Using PET-OMat-S in UPET 0.3.1, we search for the biaxial strain in the (0001) plane at which the density of NaRhO2 (R-3m) comes to 5.85 g/cm³, allowing a deviation of 0.01 g/cm³. The setting must come from the list -0.75, 0, +0.75 and +1.5 %, as these are the only values at which a run is possible.

The search opens with a run at 0 %. It yields 5.89 g/cm³. So far the value is too high. Given that stretching a crystal usually lowers its density, the search turns to +1.5 %, where the calculation yields 5.80 g/cm³.

Drawing a straight line through the last two results, we expect the target at about +0.67 %. The nearest setting we can use is +0.75 %, which yields 5.85 g/cm³. The result is close enough to the target of 5.85 g/cm³, so no further run is needed.